The volume per atom of Ag (hcp) is to be brought to 15.81 Å³, within 0.01 Å³, by choosing the biaxial strain in the plane normal to [001]. The calculations use the unnamed code with PBEsol. Calculations can be done at -4.51, -4.38, -3.85, -1.95 and 0 % and at no other setting.

The first run, at 0 %, gives 16.69 Å³. It is known that stretching a crystal usually gives it more volume. With the current value too high, the search continues at -1.95 %, which yields 16.31 Å³. A linear estimate from the last two runs puts the target at about -4.52 %. The nearest available setting, -4.51 %, gives 15.78 Å³. The last two runs, joined by a straight line, point to about -4.37 %. At -4.38 %, the nearest setting available, the result is 15.81 Å³. The result lies close enough to 15.81 Å³, so the search stops after four runs.